We search 11 crystals of space group C2/m for a volume per atom of 11.810 Å³. The tolerance is 0.200 Å³. Candidates are calculated one at a time with WC in SIESTA.

We already know the mean atomic mass of every candidate. It is listed below:

```
candidate  mean atomic mass (u)
Ba4ZrSnO8                 63.37
La4Y2O9                   58.50
Ta6C5                    104.16
Ba4HfSnO8                 69.61
Mn3Cd2O8                  39.82
Ga2O3                     37.49
Ba4TiSnO8                 60.28
Si3SnO8                   27.58
ScAlGa2O6                 30.74
TaAlO4                    45.32
Y2AlN3                    41.14
```

Among crystals of space group C2/m, a higher mean atomic mass mostly goes with a larger volume per atom. Earlier results show this. It guides which candidate to try next.

We calculate La4Y2O9 first. Its volume per atom is 15.224 Å³. The last result is too high. So the next candidate has a lower mean atomic mass: ScAlGa2O6, at 30.74 u. It gives 10.205 Å³. Linear estimate from the last two results: mean atomic mass about 39.62 u. Closest remaining candidate Mn3Cd2O8 (39.82 u) gives 11.115 Å³. The linear estimate from the last two results is a mean atomic mass of about 46.75 u. Among the remaining candidates, TaAlO4 is nearest, with 45.32 u. The result is 11.841 Å³. This crystal is the one sought. The search took four runs.